Tuning the volume per atom of AgAsSe2 (R-3m) by varying the pressure

The question is at which pressure the volume per atom of AgAsSe2 (R-3m) reaches 21.02 Å³, within 0.03 Å³. I answered it with r2SCAN calculations in the unnamed code. Calculations can only be done at 0, 0.5, 1, 1.5 and 2 GPa.

A first calculation at 0 GPa returns 21.43 Å³. So far the value is too high. The next setting follows from the fact that pressure lowers the volume per atom, which points to 0.5 GPa. Its result is 21.28 Å³. Drawing a straight line through the last two results gives roughly 1.37 GPa. The next run is at 1.5 GPa, the nearest available setting, and gives 21.00 Å³. The value is acceptably close to 21.02 Å³, so no further runs are needed.